Search over share of Ag replaced by Cd for Ag2AuSn (P3m1): the distance to the site's neighbours should come to 3.039 Å within 0.002 Å. Calculations: PBEsol, VASP 6.6.1. Calculations can be done at 0, 5.56, 12.5 and 25 % only.

The first run, at 12.5 %, gives 3.046 Å.

This is too high, but one point gives no direction. Trying 25 %, which gives 3.113 Å.

The last step moved away from the target, so 0 %, on the other side, is next. It gives 2.992 Å.

The target sits between 0 % and 12.5 %, so 5.56 % is next. Result: 3.040 Å.

This meets the target within the tolerance, and no further runs are needed.